Among 10 crystals of space group P6_3/mmc, one with a maximum zone-centre phonon frequency without LO shift of 613.13 cm⁻¹, within 20.00 cm⁻¹, is sought. The maximum zone-centre phonon frequency without LO shift is obtained with SevenNet-0 in SevenNet 0.13.0, one candidate per run.

The mean atomic mass is already known for every candidate and is listed below.

| candidate | mean atomic mass (u) |
|---|---|
| CrMo2N | 64.48 |
| GaInTe3 | 113.47 |
| Ta3Al3C5 | 62.17 |
| Sc2Zn2O5 | 33.41 |
| TiCd2 | 90.90 |
| GaInS3 | 56.14 |
| GaInSe3 | 84.29 |
| Mo3Sn | 101.64 |
| Na3P | 24.99 |
| GaInO3 | 46.51 |

The candidates are crystals of space group P6_3/mmc. For such crystals of space group P6_3/mmc, earlier results link a higher mean atomic mass with a lower maximum zone-centre phonon frequency without LO shift in most cases. The choice relies on this link.

The first candidate is Sc2Zn2O5, with a maximum zone-centre phonon frequency without LO shift of 649.05 cm⁻¹. Since the value is above the target, a crystal with a higher mean atomic mass is chosen next. This is GaInO3 (46.51 u), which gives 603.26 cm⁻¹. This is within the tolerance. The search ends after two runs with this crystal.